# Finding the pressure that gives C (diamond) a chosen minimum direct gap

The aim here is to find the pressure that gives C (diamond) a minimum direct gap of 6.12 eV, within 0.01 eV. All runs use GFN1-xTB, in tblite. Values can be obtained at 0, 3, 6, 9 and 12 GPa, but not in between.

At 0 GPa, the first run gives 6.04 eV. Too low a result at the end of the range leaves only one direction open. The first run gave such a result. The next run therefore uses 6 GPa. It yields 6.08 eV. A straight line through the last two runs reaches the target at about 12.0 GPa. The nearest setting available is 12 GPa. It gives 6.12 eV. That is within the tolerance, so no further run is needed.